Which of 10 crystals of space group P-3m1 has a mean nearest-neighbour distance of 2.7833 Å, within 0.0300 Å? I calculate the mean nearest-neighbour distance with PBEsol in SIESTA, one candidate at a time. For every candidate, the mean atomic mass is known in advance and given below.

\begin{tabular}{lr}
\hline
candidate & mean atomic mass (u) \\
\hline
ZrTi2WN4 & 53.4 \\
Ba3SrNb2O9 & 55.3 \\
AlAgTe2 & 97.5 \\
SrCd2P2 & 74.9 \\
Cd2SnS3 & 73.3 \\
CoPdSn2 & 100.7 \\
SnP & 74.8 \\
SrAg2Te2 & 111.7 \\
AlInCu2O4 & 41.6 \\
SrMg2N2 & 32.8 \\
\hline
\end{tabular}

Earlier results for crystals of space group P-3m1 show that those with a higher mean atomic mass mostly have a larger mean nearest-neighbour distance. I use this to choose the next candidate.

My first run is for SrMg2N2, and the result is 2.2836 Å. The result is below the target. Next is SnP, with a higher mean atomic mass of 74.8 u, which gives 2.4308 Å. Since this falls short, the next candidate should have a higher mean atomic mass. I choose CoPdSn2, at 100.7 u, and get 2.6100 Å. Below the target. A crystal with a higher mean atomic mass comes next, SrAg2Te2 with 111.7 u, giving 2.9457 Å. I did not find a suitable crystal. Based on the results and the guiding rule, the target of 2.7833 Å calls for a mean atomic mass between 100.7 u and 111.7 u, and the candidates not yet computed all lie outside that range. Over four runs, the closest result was for SrAg2Te2, with 2.9457 Å.